Selection by change in volume per atom within point defects in crystals that contain oxygen

The task is to identify, among 12 point defects in crystals that contain oxygen, one with a change in volume per atom of 12.27 % within 0.50 %. Calculations with PBEsol in the unnamed code are carried out for one candidate at a time.

The table below records the distance to the site's neighbours of the candidates, taken from earlier calculations.

| candidate | crystal structure | defect | mean distance to neighbours (Å) |
|---|---|---|---|
| MgSnO2 | P2_1/m | Ga-doped, cell of 32 atoms | 2.00 |
| ScInCdO4 | R3m | Cl-doped, cell of 28 atoms | 2.34 |
| SnSiO4 | Cmmm | 6.25% N | 2.05 |
| BaAl2O4 | P6_322 | 8.33% Pb | 2.13 |
| LiNbO3 | R3c | N-doped, cell of 40 atoms | 2.12 |
| MgWO4 | P2/c | 25% Cu | 2.08 |
| MgAl2O4 | Cmcm | Se-doped, cell of 70 atoms | 2.27 |
| Ti3SnO8 | Immm | 12.5% N | 2.05 |
| SrSnO3 | Imma | 16.7% P | 2.50 |
| Ca3SnO | Pm-3m | 25% Bi | 3.41 |
| LaTaO4 | Cmc2_1 | 12.5% Se | 2.71 |
| NbVO4 | Imm2 | 6.25% N | 1.79 |

Earlier results for point defects in crystals that contain oxygen show that those with a larger distance to the site's neighbours mostly have a larger change in volume per atom, and this guides the choice of candidates.

1. The first candidate is BaAl2O4 with 8.33% Pb, whose change in volume per atom comes out as 2.37 %.
2. The last result is too low, so a crystal with a larger distance to the site's neighbours was taken next: LaTaO4 with 12.5% Se, with a distance to the site's neighbours of 2.71 Å. It gave 12.03 %.

This identifies the crystal sought, and no further candidates need to be examined.